**Searching crystals that contain silicon for a given minimum direct gap**

This page records a search among 9 crystals that contain silicon for a minimum direct gap of 6.454 eV (tolerance 0.200 eV). Each candidate was calculated individually with r2SCAN+D3(BJ) as implemented in VASP 6.6.1. Structural relaxation was carried out beforehand with r2SCAN, and the resulting structures were used without further change. Each candidate is listed below together with its known mean atomic mass.

| candidate | mean atomic mass (u) |
|---|---|
| ZnAg2SiSe4 (I-4) | 78.1 |
| Al2SiO5 (C2/c) | 20.3 |
| MgSiAsP (I2_12_12_1) | 39.6 |
| AlSiP (R3m) | 28.7 |
| Mg2Si (antifluorite) | 25.6 |
| SiO2 (C222_1) | 20.0 |
| Si2GeSnO8 (P3) | 31.3 |
| Al2SiO5 (Pnma) | 20.3 |
| SiO2 (P3_221) | 20.0 |

Within crystals that contain silicon, the mean atomic mass and the minimum direct gap have mostly moved in opposite directions in earlier results, those with a higher mean atomic mass having a smaller minimum direct gap. The next candidate is chosen accordingly.

The value obtained for AlSiP, the starting candidate, is 2.264 eV.

As the result falls short of the target, the search moves to a lower mean atomic mass. The next candidate, SiO2 (C222_1) (20.0 u), yields 6.322 eV.

The result falls within the tolerance, so this crystal is the one that was looked for, and the search ends after two runs.